### The maximum zone-centre phonon frequency without LO shift as a criterion for choosing among crystals that contain niobium

Among 8 crystals that contain niobium, one with a maximum zone-centre phonon frequency without LO shift of 600.60 cm⁻¹, within 20.00 cm⁻¹, is wanted. Calculations with PET-MAD-S 1.6 in UPET 0.3.1 treat one candidate at a time. The table below lists the volume per atom of each candidate, as known from earlier calculations.

```
candidate          volume per atom (Å³)
HfNb2WN4 (P-6m2)                  10.72
NbAl2Ru3 (P-3m1)                  14.14
Ca4ScNbSe8 (C2/m)                 27.01
Nb2CuAg (P4mm)                    16.49
NbW5 (Cmmm)                       16.27
ZrNb4C2N3 (R3m)                   11.39
Nb4Ru2CN (P-3m1)                  13.75
NbSe (NiAs type)                  17.61
```

Among crystals that contain niobium, a larger volume per atom has in earlier results mostly gone together with a lower maximum zone-centre phonon frequency without LO shift. The search draws on this tendency.

A first calculation for HfNb2WN4 gives a maximum zone-centre phonon frequency without LO shift of 666.91 cm⁻¹.

The result exceeds the target. We therefore turn to ZrNb4C2N3, whose volume per atom of 11.39 Å³ is larger. Its value is 613.28 cm⁻¹.

With this result the target is met within the tolerance. This crystal is the answer, and the search took two runs.